The target is an in-plane stress of 2.2 GPa for SiGeSnN4 (Pm), within 0.6 GPa, and the setting to be found is the biaxial strain in the (001) plane. All runs use PET-OMAD-S in UPET. The available settings are limited to -2, -1, +1 and +2 %, and no runs are possible between or beyond them.

At -1 %, the first calculation gives -2.9 GPa.

With the result too low, the choice of the next setting follows from the fact that more stretching needs more tensile stress. Running +1 % gives 2.6 GPa.

That is within the accepted range of the target, so the search finishes here.